Determination of the biaxial strain in the (001) plane that yields a prescribed volume per atom in CoNi3Si2Ge2 (Pm)

A sequence of runs with PET-OMat-S in UPET is carried out to identify the biaxial strain in the (001) plane at which the volume per atom of CoNi3Si2Ge2 (Pm) equals 12.61 Å³ within 0.01 Å³. The settings considered here are restricted to -2.25, -1.5, -0.75 and 0 %.

An initial run is made at 0 % and results in 12.78 Å³. It is known that stretching a crystal usually gives it more volume. With the current value too high, the calculation was therefore repeated at -0.75 %, which yielded 12.69 Å³. A linear estimate from the last two runs places the target near -1.42 %. The closest setting available is -1.5 %, and it yields 12.61 Å³. With this value, the target of 12.61 Å³ is met within the tolerance, so the search was ended after three runs.

For reference, the runs discussed above are collected in the table below in the sequence in which they were carried out.

| strain (%) | volume per atom (Å³) |
|---|---|
| 0 | 12.78 |
| -0.75 | 12.69 |
| -1.5 | 12.61 |